The aim is to identify one of 9 arsenic-doped crystals with a substitution energy of 1.51 eV, accurate to 0.02 eV, and PBE+D3(BJ) calculations in VASP are carried out candidate by candidate.

Earlier calculations provide the change in volume per atom for every candidate, as summarised below.

| candidate | crystal structure | defect | change in volume (%) |
|---|---|---|---|
| WMo2Se3S3 | Cm | As-doped, cell of 27 atoms | -1.102 |
| TiMoSeS3 | P3m1 | As-doped, cell of 24 atoms | 0.009 |
| WMoSe3S | P3m1 | As-doped, −2% biaxial strain in the (0001) plane, cell of 24 atoms | -1.304 |
| HfSnSe4 | P2/m | As-doped, cell of 24 atoms | 0.537 |
| Ga3InSeS3 | P3m1 | As-doped, cell of 32 atoms | -0.906 |
| WMo3Se5S3 | P3m1 | As-doped, cell of 36 atoms | -0.186 |
| W3MoSe3S5 | Cm | As-doped, cell of 24 atoms | -0.923 |
| Nb2Se3S | P3m1 | As-doped, cell of 24 atoms | 0.727 |
| SnSeS | P3m1 | As-doped, cell of 36 atoms | -0.234 |

For arsenic-doped crystals, earlier results show that the change in volume per atom and the substitution energy mostly rise together, with a larger change in volume per atom usually coinciding with a higher substitution energy, and the search made use of this.

The first calculation, for As-doped WMo3Se5S3, returns 1.70 eV. As the result exceeds the target, the search turns to a crystal with a smaller change in volume per atom, namely As-doped Ga3InSeS3 (-0.906 %), and obtains 1.70 eV. Because the last value is too high, As-doped WMoSe3S is chosen next for its smaller change in volume per atom of -1.304 %, yielding 1.51 eV. The crystal thus satisfies the requirement, and the search concluded after three runs.